# Locating a required maximum gap near the Fermi level among zinc-doped crystals

This search aims to identify, among 11 zinc-doped crystals, one whose maximum gap near the Fermi level equals 1.3 eV within 0.2 eV. The maximum gap near the Fermi level of each candidate is computed individually with r2SCAN in VASP.

The following table gives, for each candidate, the distance to the site's neighbours taken from earlier calculations.

| candidate | crystal structure | defect | mean distance to neighbours (Å) |
|---|---|---|---|
| GaIn2N3 | P3m1 | Zn-doped, cell of 24 atoms | 2.04 |
| Al4InAs2P3 | Imm2 | Zn-doped, cell of 30 atoms | 2.40 |
| MgO | rock salt | Zn-doped, cell of 32 atoms | 2.13 |
| MgF2 | P4_2/mnm | Zn-doped, cell of 24 atoms | 2.03 |
| Mg2AlAgS4 | I-42m | Zn-doped, cell of 40 atoms | 2.36 |
| AlSb | wurtzite | Zn-doped, cell of 36 atoms | 2.64 |
| GaInO3 | R32 | Zn-doped, cell of 40 atoms | 2.14 |
| Al3BiSbAs | P3m1 | Zn-doped, cell of 24 atoms | 2.57 |
| AlGa2As3 | P3m1 | Zn-doped, cell of 36 atoms | 2.44 |
| CdHgS2 | R3m | Zn-doped, cell of 28 atoms | 2.35 |
| Mg2Sn3O8 | P6_3mc | Zn-doped, cell of 26 atoms | 2.03 |

Earlier results show a trend for zinc-doped crystals: those with a larger distance to the site's neighbours mostly have a smaller maximum gap near the Fermi level. Candidates are chosen with this in mind.

1. The search starts with Zn-doped Mg2AlAgS4, for which the calculation gives 2.9 eV.
2. The result lies above the target. Moving to a larger distance to the site's neighbours, the next candidate is Zn-doped AlGa2As3 (2.44 Å), which gives 1.2 eV.

This lies within the tolerance, and the crystal is accordingly the one being looked for.